We sought the crystal among 14 crystals that contain silicon whose volume per atom is 14.96 Å³, within 0.20 Å³. The volume per atom was calculated for one candidate at a time with PET-MAD-S 1.6 in UPET 0.3.1. The following table lists the mean atomic mass, which is known for every candidate.

| candidate | mean atomic mass (u) |
|---|---|
| TiTaSi4 (P2/c) | 56.86 |
| Ti2SiGe (C2/m) | 49.11 |
| Zr2TiVSi4 (Pmmm) | 49.20 |
| HfWSi (P3m1) | 130.14 |
| Zr10AlGaSi6 (P-31m) | 65.41 |
| SiSnPb (P3m1) | 118.00 |
| ZrHfSi2S8 (P422) | 48.53 |
| Zr3V2Ru3Si (P-6) | 78.54 |
| Ti2Si3Ge (C222_1) | 42.10 |
| TiSiGe (P2_1/c) | 49.53 |
| Hf3W4Si5 (Cm) | 117.60 |
| HfSiC2 (Pm) | 57.65 |
| TiVMoSi6 (P2) | 40.36 |
| Ti4Si3Ge (P2/m) | 43.54 |

The search is guided by a trend seen in earlier results for crystals that contain silicon. In these, a higher mean atomic mass is mostly accompanied by a larger volume per atom.

1. The first candidate was TiVMoSi6, with a volume per atom of 13.10 Å³.
2. The last result fell short of the target. We therefore moved to a higher mean atomic mass and calculated TiSiGe (49.53 u), obtaining 14.83 Å³.

It is therefore the crystal that was looked for. The search required two runs.